The task: find the biaxial strain in the (0001) plane at which PdTe2 (CdI2 type) has a strain normal to the plane of 2.202 %, within 0.200 %. We calculate with PBE in CP2K 2026.2. Here the calculation accepts only a few settings, namely -2, -1, +1 and +2 %.

A first calculation at +1 % gives -1.132 %. The value so far is too low. Since a crystal that is stretched in a plane usually gets thinner across it, we move to -2 %, which gives 2.232 %. This is within the tolerance, so the search stops here. Between the runs, an interpolation places exactly 2.202 % at about -1.97 %.